At which pressure does MgZn4O5 (R3m) have a band gap of 0.987 eV? Tolerance 0.009 eV. Runs use PBEsol in VASP 6.6.1. The available settings are 0, 5, 10 and 20 GPa. Nothing in between can be run.

Run 1, at 0 GPa, gives 0.889 eV.

The value from the first run was too low. That run was already at an end of the available settings. So the search moves to the one side left. Next is 10 GPa, with 0.985 eV.

The result is within the tolerance. The search is finished after two runs.